The aim here is a volume per atom of 20.86 Å³ for CuBi (NiAs type), to within 0.01 Å³, by adjusting the strain along [1-100] under uniaxial stress. Each trial is a calculation with PBEsol in VASP 6.6.1. Only the following settings can be computed: 0, +1.2, +2.4 and +3.6 %.

At 0 %, the starting point, the result is 20.79 Å³. The value so far is too low. Since stretching a crystal usually gives it more volume, the next setting to try is +2.4 %, on the side this points to. It gives 20.94 Å³.

A straight line through the last two runs reaches the target at about +1.1 %. The nearest available setting is +1.2 %, which gives 20.86 Å³. With this, the target of 20.86 Å³ is met within the tolerance, and no further runs are needed.